Search over biaxial strain in the (001) plane for a chosen volume per atom of Ca2HfMnBi4 (P-4m2)

Target: a volume per atom of 26.671 Å³ for Ca2HfMnBi4 (P-4m2), within 0.030 Å³. Calculations with PBEsol in VASP search over biaxial strain in the (001) plane. Only the settings -0.75, 0, +0.75 and +1.5 % are available for runs.

At 0 %, the result is 26.889 Å³. The current value is too high. As stretching a crystal usually gives it more volume, the search steps to −0.75 % and obtains 26.683 Å³. With 26.683 Å³ at −0.75 %, the target of 26.671 Å³ is met after two runs.